**Dependence of the volume per atom of LaAlO3 (cubic perovskite) on pressure**

At which pressure does the volume per atom of LaAlO3 (cubic perovskite) come to 10.464 Å³, within 0.030 Å³? The question is addressed by calculations with WC, carried out in GPAW 26.7.0. Calculations are available only at 0, 3, 6, 9 and 12 GPa, so the question can be answered only for these settings.

A first calculation is made at 12 GPa and gives 10.271 Å³.

Given that pressure lowers the volume per atom, and that the present value is too low, the setting 9 GPa follows. Its result is 10.393 Å³.

A straight line through the last two runs reaches the target at about 7.3 GPa. The nearest available setting is 6 GPa, which gives 10.523 Å³.

The target 10.464 Å³ falls between the results for 6 GPa and 9 GPa, which are adjacent settings. Both miss the tolerance. Closest: 6 GPa, at 10.523 Å³. A straight line between the two results crosses the target near 7.4 GPa.